**Screening crystals that contain tin for a target band gap**

The search looks among 9 crystals that contain tin for one with a band gap of 2.69 eV, to within 0.10 eV. Candidates are calculated one after the other with PBEsol in CP2K. The geometries come from an earlier relaxation with LDA.

Below, each candidate is listed with its mean atomic mass, which is known beforehand.

| candidate | mean atomic mass (u) |
|---|---|
| Ba2TiSnO6 (P4/mmm) | 53.7 |
| MnGaSn (P4/nmm) | 81.1 |
| NiAg5Sn2 (Pmm2) | 104.4 |
| SnO2 (Pbcn) | 50.2 |
| TiSnPb2O6 (P4/mmm) | 67.7 |
| CuSnO3 (R-3) | 46.1 |
| Li8SnO6 (P6_3cm) | 18.0 |
| BaSrTiSnO6 (Pmmm) | 48.8 |
| Ni3Ag3Sn2 (Pmm2) | 92.1 |

The choice is guided by a trend seen in earlier results for crystals that contain tin: those with a higher mean atomic mass mostly show a smaller band gap.

First, Ni3Ag3Sn2 is calculated. Its band gap is 0.00 eV. To bring the value up, a crystal with a lower mean atomic mass is chosen: CuSnO3, at 46.1 u. It gives 0.00 eV. Too low, so Li8SnO6 is tried next, with a lower mean atomic mass of 18.0 u. Its result is 2.70 eV. The search ends with Li8SnO6, whose value of 2.70 eV is close enough to 2.69 eV, after three runs.